Which of the films that contain tungsten has the surface energy we want

Which of these 11 films that contain tungsten has a surface energy of 2.53 J/m², give or take 0.09 J/m²? We go through them one by one, computing the surface energy with MACE-MPA-0 in MACE.

To start with, this is the mean nearest-neighbour distance of each candidate from earlier calculations:

| candidate | crystal structure | film | mean nearest-neighbour distance (Å) |
|---|---|---|---|
| NbW2(010) | Fmmm | 9.1 Å | 2.736 |
| Ir3W(0001) | P6_3/mmc | 11.0 Å | 2.664 |
| W2MoSi6(001) | Fmmm | 13.6 Å | 2.552 |
| TaW2(001) | Fmmm | 20.3 Å | 2.763 |
| NbWC(11-20) | P3m1 | 6.2 Å | 2.083 |
| TaWMo(100) | Fmm2 | 6.4 Å | 2.634 |
| CrWSi4(010) | C2/m | 9.4 Å | 2.482 |
| NbWSi4(010) | P2_1/m | 9.1 Å | 2.563 |
| WP2(010) | Cmc2_1 | 22.4 Å | 2.274 |
| Nb2W3Mo2(100) | C2/m | 9.9 Å | 2.705 |
| TaWN2(11-20) | P3m1 | 6.0 Å | 1.982 |

We lean on earlier results for films that contain tungsten here, which show that those with a larger mean nearest-neighbour distance mostly also have a higher surface energy. Our first pick is W2MoSi6(001). It comes out at 1.95 J/m². The value is too low. The next choice is therefore NbW2(010), which has a larger mean nearest-neighbour distance of 2.736 Å, and its result is 2.96 J/m². A straight line through the last two results puts the target at a mean nearest-neighbour distance of about 2.658 Å. Among the candidates left, Ir3W(0001) comes nearest with 2.664 Å, and it gives 2.47 J/m². The result for Ir3W(0001) is 2.47 J/m², close enough to 2.53 J/m², and that took three runs in total.